Goal: a minimum direct gap of 1.86 eV, within 0.08 eV, among 11 crystals that contain tin. Candidates are run singly with PBE in GPAW 26.7.0. Earlier calculations provide the following formation energies for the candidates.

```
candidate            formation energy (eV/atom)
Ti3SnPb2O9 (P4/mmm)                      -2.223
Ba2SrSn3O9 (P-3m1)                       -2.166
SiGe2Sn3O12 (P2)                         -1.631
HfZn4SnO8 (P2/m)                         -1.841
ZrMn2SnO6 (R3)                           -2.001
Sn2Pb2Te2SeS (Pm)                        -0.397
BaSrSnPbO6 (I-4)                         -1.924
HfTi2SnO8 (Imm2)                         -2.736
Cs2Sn2I3Cl3 (Pmmm)                       -1.256
Ge4SnTe4S (Cm)                           -0.141
Hf3SnO8 (Amm2)                           -2.925
```

In earlier results for crystals that contain tin, the formation energy and the minimum direct gap mostly move in opposite directions. A candidate with a higher formation energy is therefore expected to have a smaller minimum direct gap.

1. The search starts with ZrMn2SnO6: minimum direct gap is 1.15 eV.
2. The value is too low. Hf3SnO8, whose formation energy is lower at -2.925 eV/atom, gives 2.94 eV.
3. The last two results, joined by a straight line, point to a formation energy of about -2.368 eV/atom. Next is Ti3SnPb2O9 (-2.223 eV/atom): 1.39 eV.
4. To raise the value, HfTi2SnO8 (formation energy -2.736 eV/atom, so lower) is tried: 1.82 eV.

The result lies within the tolerance, so the search stops at this crystal.